## The volume per atom of MgPb2SeS2 (Imm2) versus the biaxial strain in the (100) plane, and where it meets the target

At what biaxial strain in the (100) plane does MgPb2SeS2 (Imm2) get a volume per atom of 25.412 Å³, within 0.020 Å³? Calculations with MACE-MPA-0 in MACE 0.3.16 answer that. Runs were only possible at 0, +0.5, +1 and +1.5 %, so the answer is limited to those points.

First try: 0 %, which gives 25.246 Å³. So far the result is too low, and stretching a crystal usually gives it more volume. That points to +1 %, and running it gave 25.576 Å³. A straight line through the last two runs reaches the target at about +0.50 %. The nearest available setting is +0.5 %, which gives 25.410 Å³. Close enough: the result is within tolerance, and three runs were needed in total.